The biaxial strain in the (0001) plane at which the Drude plasma energy of PdTe (NiAs type) equals 6.13 eV, to within 0.02 eV, is found by calculations in VASP 6.6.1 with PBEsol. Runs can be carried out at -1.5, -0.75, 0, +0.75 and +1.5 % and at no other setting.

Starting at +0.75 % gives 6.06 eV. The value lies below the target. With only one run, the direction is unknown, so −0.75 % is tried next. It yields 5.87 eV. A straight line through the last two runs reaches the target at about +1.30 %. The nearest available setting is +1.5 %, which gives 6.12 eV. The deviation from the target 6.13 eV is within the tolerance. The search ends here.

For reference, the runs are tabulated here in the order in which they were carried out.

| strain (%) | Drude plasma energy (eV) |
|---|---|
| 0.75 | 6.06 |
| −0.75 | 5.87 |
| 1.5 | 6.12 |